# Tuning the effective hole mass of ZnCdTe2 (P-4m2) by share of Zn replaced by Mg

The target is an effective hole mass of 0.194 mₑ for ZnCdTe2 (P-4m2), with a tolerance of 0.007 mₑ. The setting varied is the share of Zn replaced by Mg. Each run uses PBEsol in GPAW. Calculations could be carried out at 0, 25, 50, 75 and 100 % and at no other settings.

A first calculation at 50 % returns 0.217 mₑ. The result is above the target. With only one point, the direction is unknown. A run at 0 % gives 0.160 mₑ. By a linear estimate, the target lies at roughly 30 %. The run is made at 25 %, the nearest available setting. It returns 0.181 mₑ. Neither 25 % nor 50 % gives a result within the tolerance. Their results lie on opposite sides of the target of 0.194 mₑ. The closest value is 0.181 mₑ, from 25 %. Linear interpolation between them gives approximately 34 %.